# Which of the crystals of space group Cmc2_1 reaches a target band gap

Which of 13 crystals of space group Cmc2_1 has a band gap of 6.2 eV, within 0.2 eV? We calculate the band gap candidate by candidate with r2SCAN+D3(BJ) in VASP 6.6.1. Earlier calculations give the mean nearest-neighbour distance for every candidate, as the following table shows.

```
candidate  mean nearest-neighbour distance (Å)
GaInO3                                   1.917
LiSi2N3                                  1.763
AlHO2                                    1.435
H2O                                      0.996
In2Te3                                   2.814
Mg3TeSe2                                 2.597
AlGaO3                                   1.831
AlB2N3                                   1.627
HBr                                      1.450
GaInS3                                   2.327
HCl                                      1.301
GaInSeS2                                 2.353
In2S3                                    2.480
```

Among crystals of space group Cmc2_1, a larger mean nearest-neighbour distance has mostly gone together with a smaller band gap in earlier results, and the search makes use of this. We start with GaInO3. The calculation gives 2.2 eV. This is too low, so we take a crystal with a smaller mean nearest-neighbour distance next: H2O, whose mean nearest-neighbour distance is 0.996 Å. It gives 6.2 eV. This crystal matches the target of 6.2 eV, and the search stops after two runs.